Here the question is which of 8 crystals that contain indium has an effective electron mass of 0.203 mₑ, within 0.010 mₑ. To answer it, I calculate the effective electron mass with GLLB-SC in GPAW, one crystal at a time. All structures come from an earlier relaxation with LDA.

For each candidate, the band gap is known from earlier calculations and is given here.

| candidate | structure | band gap (eV) |
|---|---|---|
| AlGaIn2As4 | Pmm2 | 1.06 |
| Y3In5N8 | Cmm2 | 2.15 |
| GaInN2 | Pmc2_1 | 1.49 |
| InAlN2 | Pmc2_1 | 2.70 |
| ScInCu2O4 | C2/m | 2.75 |
| Al2GaInO6 | Cm | 5.16 |
| GaInO3 | P6_3/mmc | 3.82 |
| GaIn2P3 | Cm | 1.74 |

Within crystals that contain indium, the earlier data show that a larger band gap usually means a larger effective electron mass. This guides which crystal I look at next.

I begin the search with AlGaIn2As4 and obtain an effective electron mass of 0.062 mₑ. Since the value is too low, I choose a crystal with a larger band gap, namely Y3In5N8 at 2.15 eV. Its result is 0.207 mₑ. That matches the target of 0.203 mₑ, and I stop after two runs.